The question is which of 14 crystals of space group I-4 has a maximum zone-centre phonon frequency without LO shift of 565.1 cm⁻¹, within 20.0 cm⁻¹. The maximum zone-centre phonon frequency without LO shift is calculated for one candidate at a time with PET-OMAD-S in UPET.

Earlier calculations provide the mean nearest-neighbour distance for every candidate. These values are given in the following table.

```
candidate   mean nearest-neighbour distance (Å)
ZnGa2Te4                                   2.64
Cu2GeSnP4                                  2.29
Zn4TeSe2S                                  2.40
VBi2SbO8                                   1.91
ScAl2InN4                                  1.96
SiSnPb2P4                                  2.44
VZn2BAs4                                   2.21
ScCdSbS4                                   2.48
ZnCuAgGeS4                                 2.30
LiIn2CuS4                                  2.35
HfZnCu2S4                                  2.30
ZnCuAgSnS4                                 2.32
ZnCuAgSiS4                                 2.23
KLi3H8N4                                   1.34
```

Earlier results show a trend for crystals of space group I-4: those with a larger mean nearest-neighbour distance mostly have a lower maximum zone-centre phonon frequency without LO shift. Candidates are chosen with this in mind.

1. The first crystal taken up is SiSnPb2P4, and its maximum zone-centre phonon frequency without LO shift is found to be 463.0 cm⁻¹.
2. As the value is too low, a candidate with a smaller mean nearest-neighbour distance is selected, namely Zn4TeSe2S, with 2.40 Å. Its result is 284.2 cm⁻¹.
3. The value for Zn4TeSe2S lies further from the target than before, although the rule of thumb suggested otherwise. Factors other than the mean nearest-neighbour distance therefore play a role. The search is continued. To bring the result up, a candidate with a smaller mean nearest-neighbour distance is needed. The next calculation is for Cu2GeSnP4, with a mean nearest-neighbour distance of 2.29 Å, and gives 349.3 cm⁻¹.
4. From the last two results, a straight line gives a mean nearest-neighbour distance of about 1.93 Å as the estimate for the target. The candidate closest to it among those remaining is VBi2SbO8 (1.91 Å), for which the calculation gives 757.1 cm⁻¹.
5. The straight line defined by the two most recent results reaches the target at a mean nearest-neighbour distance near 2.09 Å. Accordingly, VZn2BAs4 is calculated next, its mean nearest-neighbour distance of 2.21 Å being the closest among those left. The result is 569.0 cm⁻¹.

This lies within the tolerance, and the crystal is accordingly the one being looked for.